I wanted to know at which biaxial strain in its plane the electron affinity of PbIF (single layer) would come to 4.18 eV, within 0.01 eV. This was worked out with PBEsol calculations in VASP. Runs were possible only at the settings -1.5, -0.75, 0, +0.75 and +1.5 %, so the calculations were limited to these values.

I started at 0 %, which gave 4.23 eV.

The value was above the target. Since one run could not show the direction, a second run was made at −0.75 %, which gave 4.18 eV.

This met the target of 4.18 eV within the tolerance, so the search was complete.